A search of crystals of two elements for a given band gap

Which of 8 crystals of two elements has a band gap of 2.990 eV, within 0.100 eV? The band gap is calculated for one candidate at a time with PBE+D3 in Quantum ESPRESSO. All calculations start from structures that were relaxed earlier with PBEsol. The following table lists the candidates with their mean atomic mass, which is known beforehand.

| candidate | structure | mean atomic mass (u) |
|---|---|---|
| SnSe2 | I-42d | 92 |
| SnP | rock salt | 75 |
| CuCl | zinc blende | 49 |
| CaO | rock salt | 28 |
| SiC | wurtzite | 20 |
| Ge3C | P3m1 | 57 |
| CaGe2 | CdI2 type | 62 |
| LiH | rock salt | 4 |

For crystals of two elements, earlier results suggest that the mean atomic mass and the band gap mostly move in opposite directions. Candidates with a higher mean atomic mass are therefore expected to have a smaller band gap.

SnSe2 is calculated first, and its band gap is 1.065 eV. The result lies below the target, which points to a lower mean atomic mass. The next candidate is Ge3C, with 57 u, and it gives 0.000 eV. The result for Ge3C moved away from the target, against the rule of thumb, so the mean atomic mass is not all that counts. The search continues. Because the last result falls short of the target, LiH is taken next for its lower mean atomic mass of 4 u. Its result is 2.985 eV. With this the search is complete. This crystal meets the target of 2.990 eV within the tolerance.